For W2MoSi6 (C222), I searched for the biaxial strain in the (010) plane that gives a volume per atom of 13.178 Å³ within 0.020 Å³, using PET-MAD-S 1.6 in UPET. There are no runs outside -1, -0.5, 0, +0.5 and +1 %, so intermediate settings cannot be checked.

First run, at −1 %: 13.067 Å³. Current result: too low. Stretching a crystal usually gives it more volume, so the correction points one way, and 0 % is the next run. It gives 13.270 Å³.

From a linear estimate the target lies at about −0.45 %, so next is −0.5 %, the closest available. It gives 13.166 Å³. That is within the tolerance of the target, so the search stops here after three runs.